Using PW91 in SIESTA 5.4.2, we search for the pressure at which the volume per atom of CuSbF4 (Cmmm) equals 14.409 Å³ to within 0.070 Å³. The only settings at which we can run the calculation are 0, 2, 4, 6 and 8 GPa.

The search opens with a run at 2 GPa, which gives 14.727 Å³. So far the result is too high. Physics tells us that pressure lowers the volume per atom, and following that hint we move to 4 GPa, where the value comes out at 14.394 Å³.

The result therefore lies close enough to the target of 14.409 Å³, and we stop after two runs. Between the runs, interpolation puts the point of exactly 14.409 Å³ near 3.91 GPa.